The aim is to establish, by PET-OMat-S calculations in UPET, the share of Ge replaced by C at which the lattice parameter a of SiGe4Sn3 (P-43m) equals 5.19 Å to within 0.06 Å. Runs are limited to 0, 25, 75 and 100 %, and no intermediate settings are available.

The initial run was made at 25 % and gave 5.76 Å. This is too high, and a single run does not show which way to go, so a second run was made at 100 %. It gives 4.90 Å.

The last two runs, joined by a straight line, point to about 75 %. The run at 75 %, the nearest available, gives 5.19 Å. This is within tolerance of the target, so the search ends after three runs.